For GaAs (zinc blende), the volume per atom depends on biaxial strain in the (110) plane. The aim is a value of 22.246 Å³, within 0.040 Å³. The calculations are done with bond-order in LAMMPS. The settings at which a calculation may be performed are restricted to -1.5, -0.75, 0, +0.75 and +1.5 %.

The first run is at +0.75 %. It gives 22.939 Å³. So far the result was too high. It is known that stretching a crystal usually gives it more volume. That pointed to -0.75 % as the next setting. The run gave 22.492 Å³. The last two runs give a straight line. That line hits the target at roughly -1.58 %. So the next run is at -1.5 %. It yields 22.273 Å³. This is within the tolerance. The search ends here.